The aim is to find, among 8 crystals that contain oxygen, one with an effective hole mass of 2.7 mₑ to within 0.1 mₑ. Candidates are calculated one after another using PBE+D4 in VASP. For the relaxation of the structures, which was done first, PBE was used.

Earlier calculations give the minimum direct gap of each candidate, as listed below.

```
candidate          minimum direct gap (eV)
Na6IBrO2 (P4/mmm)                     1.90
ZnO (P6_3mc)                          0.66
MgSiO3 (C2/m)                         4.73
AlGaIn2O6 (R3)                        1.99
MgZnCd2O4 (Pm)                        0.54
AlGaIn2O6 (P-6m2)                     1.96
Zn6Al3GaO12 (Cm)                      1.46
CaZnCd2O4 (Pm)                        0.73
```

Guided by earlier results for crystals that contain oxygen, in which a larger minimum direct gap mostly came with a larger effective hole mass, the search picks its candidates accordingly.

Calculation begins with MgZnCd2O4, which gives 0.4 mₑ. Since the result falls short of the target, the next candidate is AlGaIn2O6 (R3), with a larger minimum direct gap of 1.99 eV. Its result is 1.7 mₑ. A larger minimum direct gap is needed after this low result, and MgSiO3, at 4.73 eV, is calculated next, giving 2.7 mₑ. The result matches the target of 2.7 mₑ within the tolerance, so this is the crystal that was looked for.